## Searching crystals of space group Cmmm that contain cobalt for a given net spin moment per atom

Among 13 crystals of space group Cmmm that contain cobalt, I looked for one with a net spin moment per atom of 2.4 μB, give or take 0.1 μB. Each candidate was calculated separately with PBE in SIESTA.

For each candidate, the density of states near the Fermi level is already available from earlier calculations:

| candidate | DOS within 0.2 eV of the Fermi level (states/eV per atom) |
|---|---|
| Co2NiPd | 1.19 |
| Fe4Co3Pd | 0.94 |
| Fe2Co3Pt | 0.86 |
| MnFe3Co2 | 0.73 |
| Fe2CoPd | 0.90 |
| FeCo | 0.81 |
| Fe3Co | 0.59 |
| YCoNi4 | 1.17 |
| Fe2CoCu | 0.79 |
| CoRu | 1.60 |
| CoNi3O4 | 1.02 |
| Fe3Co2Ni | 0.99 |
| Fe4Co3Ni | 0.96 |

For crystals of space group Cmmm that contain cobalt, earlier results suggest that those with a higher density of states near the Fermi level mostly have a smaller net spin moment per atom. That helps narrow down which candidate to try.

Fe3Co2Ni comes first, at 2.1 μB. The value falls short, so the search moves to a lower density of states near the Fermi level. Fe2Co3Pt, with 0.86 states/eV per atom, comes out at 1.9 μB. Fe2Co3Pt went in the opposite direction to what the density of states near the Fermi level suggested, so the density of states near the Fermi level is only a rough guide. Since the result is below the target, I picked a crystal with a lower density of states near the Fermi level, Fe3Co with 0.59 states/eV per atom, and got 2.4 μB. This crystal fits 2.4 μB, which means the search is over after three runs.